The question addressed is at which share of Cd replaced by Zn the mean nearest-neighbour distance of Cd4Te2SeS (Pmm2) comes to 2.6553 Å, within 0.0200 Å. It is answered with MACE-MPA-0 calculations in MACE. Runs are possible only at the following settings: 0, 25, 50, 75 and 100 %.

A value of 2.6096 Å results from the initial run at 25 %. A second run at 50 % is needed, because the first value is too low and one run gives no direction. It yields 2.5621 Å.

A linear estimate from the last two runs places the target at about 1 %. The run is made at 0 %, the nearest available setting, and gives 2.6964 Å. The search ends without a setting being found. The results for 0 % and 25 %, which are neighbours among the available settings, enclose 2.6553 Å, yet both lie outside the tolerance. 0 % comes closest, at 2.6964 Å. By linear interpolation, 2.6553 Å would be reached at about 12 %.